Calculations with revPBE in Quantum ESPRESSO are used to find the shear strain between [100] and [010] for which GaInN2 (Cm) attains a band gap of 0.52 eV, to within 0.01 eV. The calculations were carried out on structures that had already been relaxed with PBEsol. The settings considered here are restricted to 0, +1.8, +3.6 and +5.4 %.

The first run, at +1.8 %, yields 0.54 eV.

As the value lies above the target and one run alone does not indicate the trend, +3.6 % is tried next, giving 0.49 eV. Between the neighbouring settings +1.8 % and +3.6 %, the computed values pass the target of 0.52 eV, but neither is within the tolerance. The smallest deviation is found for +1.8 %, at 0.54 eV. Interpolating linearly between the two gives an estimate of about +2.5 % for the target.